### Finding the biaxial strain in the (001) plane that gives BaTiO3 (cubic perovskite) the wanted minimum direct gap

The aim here is to find the biaxial strain in the (001) plane at which the minimum direct gap of BaTiO3 (cubic perovskite) reaches 3.153 eV, within 0.004 eV. The calculations use HSE06 in PySCF. We took the crystal structures as relaxed beforehand with r2SCAN. Only the settings -1.2, 0, +1.2 and +2.4 % were available for the calculations.

The search begins at 0 %, with a result of 3.142 eV.
That is too low, and one run does not tell us which way to go, so a second run follows at +2.4 %. It gives 3.044 eV.
The step went in the wrong direction. We turn around and run at −1.2 %, which gives 3.153 eV.
Since the result now agrees with the target within the tolerance, no further runs are needed.

The table below lists all the runs described above, in the order in which they were made.

| strain (%) | minimum direct gap (eV) |
|---|---|
| 0 | 3.142 |
| 2.4 | 3.044 |
| −1.2 | 3.153 |